Search among crystals that contain calcium for a crystal with a given Young's modulus

The aim is to find, among 8 crystals that contain calcium, a crystal whose Young's modulus is within 5.0 GPa of 186.0 GPa. Each candidate is calculated in turn with LDA in SIESTA. Earlier calculations give the following values of mean nearest-neighbour distance for the candidates.

```
candidate                  mean nearest-neighbour distance (Å)
CaNbO3 (cubic perovskite)                                 2.14
CaPd (CsCl type)                                          2.95
Ba2CaMoO6 (Fm-3m)                                         2.15
Ca3SnTe4 (Pm-3m)                                          3.13
Ca2MgAsN (P4/mmm)                                         2.40
CaMg3Se4 (Pm-3m)                                          2.77
CaSn3Te4 (Pm-3m)                                          3.14
Ca2WMoO8 (I-4)                                            1.89
```

Since earlier results for crystals that contain calcium show that a larger mean nearest-neighbour distance mostly goes with a lower Young's modulus, the choice follows this trend.

For the first candidate, Ca2MgAsN, the Young's modulus is 154.0 GPa. A smaller mean nearest-neighbour distance should raise the result, so CaNbO3 (2.14 Å) is calculated next, giving 188.8 GPa. This crystal matches the target of 186.0 GPa within tolerance and is the one sought, found after two runs.